This search looks for a shear modulus of 44 GPa, within 2 GPa, among 12 crystals of two elements. Each candidate is calculated in turn, using MACE-MPA-0+D3(BJ) in MACE. Earlier calculations provide the formation energy for all candidates, as listed here.

| candidate | formation energy (eV/atom) |
|---|---|
| TiO2 (I4_1/amd) | -3.22 |
| InP (wurtzite) | -0.17 |
| GaSb (wurtzite) | -0.12 |
| Ga2Se5 (C2/m) | -0.42 |
| SiO2 (P3_121) | -3.00 |
| WS2 (R3m) | -0.96 |
| InP (zinc blende) | -0.18 |
| CdTe (zinc blende) | -0.36 |
| ZrO2 (P4_2/nmc) | -3.56 |
| ThS3 (P2_1/m) | -1.65 |
| ZnO (zinc blende) | -1.57 |
| ZnSe (wurtzite) | -0.69 |

Earlier results for crystals of two elements show that those with a higher formation energy mostly have a lower shear modulus. This guides the choice. The search begins with WS2, which gives 37 GPa. Too low. We pick a candidate with a lower formation energy, ZnO (-1.57 eV/atom). The result is 40 GPa. This is too low. So a crystal with a lower formation energy is next: ThS3, with -1.65 eV/atom. It gives 19 GPa. Against the rule of thumb, ThS3 moved away from the target. Other factors than formation energy matter too. We go on. Since we are below the target, the next candidate should have a lower formation energy. We choose ZrO2, whose formation energy is -3.56 eV/atom, and get 52 GPa. A straight line through the last two results puts the target at a formation energy of about -3.10 eV/atom. Among those left, SiO2 comes nearest (-3.00 eV/atom). It gives 43 GPa. This crystal is the match. The search took five runs.